Using CHGNet 0.3.0 in the chgnet package, we look for the biaxial strain in the (001) plane at which the mean nearest-neighbour distance of BaMnGe (P4/nmm) comes to 2.821 Å, with a tolerance of 0.001 Å. Only the settings -2.4, -1.6, -0.8 and 0 % are open to us for calculations.

We begin with a run at −1.6 %, which gives 2.807 Å.

So far the result is too low. We know that stretching a crystal usually moves its atoms apart. This points to 0 %, which yields 2.821 Å. Since the value is within the tolerance, the search ends.